Here 10 crystals that contain lanthanum are screened for a longitudinal speed of sound of 3.4 km/s, within 0.2 km/s. The longitudinal speed of sound of each candidate is computed separately with r2SCAN in VASP.

The table below lists the volume per atom for each candidate. The values come from earlier calculations.

| candidate | volume per atom (Å³) |
|---|---|
| LaAlPbO4 (I4mm) | 12.9 |
| LaYSi2O7 (C2) | 13.7 |
| LaTlTe2 (R-3m) | 38.3 |
| La3Al (Cu3Au type) | 31.0 |
| La3In (Cu3Au type) | 32.7 |
| La2O3 (P-3m1) | 16.4 |
| La3Mg (Cu3Au type) | 33.9 |
| KLaHf2O6 (P4/mmm) | 13.7 |
| LaNbSiGeO8 (I-4m2) | 12.4 |
| LaTlHg2 (Heusler) | 26.8 |

Earlier results for crystals that contain lanthanum point to a relation between volume per atom and longitudinal speed of sound. A larger volume per atom mostly comes with a lower longitudinal speed of sound. The search is guided by this relation.

1. The first calculation is for LaNbSiGeO8. It yields a longitudinal speed of sound of 6.9 km/s.
2. Since the result is too high, La3In is chosen next for its larger volume per atom of 32.7 Å³. It yields 3.1 km/s.
3. A straight line through the last two points indicates a volume per atom of about 31.1 Å³, and La3Al, whose volume per atom of 31.0 Å³ is the nearest among the rest, returns 3.3 km/s.

The result meets the target of 3.4 km/s within the tolerance. This crystal is the one sought, and the search ends after three runs.